Calculations with PBEsol in VASP 6.6.1 are carried out at several settings of biaxial strain in the (001) plane in order to determine where the minimum optical phonon frequency of PbTiO3 (P4mm) reaches 101.30 cm⁻¹, within 0.90 cm⁻¹. Runs can be carried out at -3, -1.5, 0 and +1.5 % only.

Starting at 0 %, the value obtained is 89.32 cm⁻¹. The result lies below the target. To establish which way the value moves, a further run is made at +1.5 %. It yields 58.35 cm⁻¹. The previous step increased the distance to the target, so the search continues on the other side at -1.5 %, with the result 99.28 cm⁻¹. Since the previous step moved toward the target without reaching it, the setting is advanced to -3 %, where the result is 101.53 cm⁻¹. As this lies within the tolerance, the search terminates here.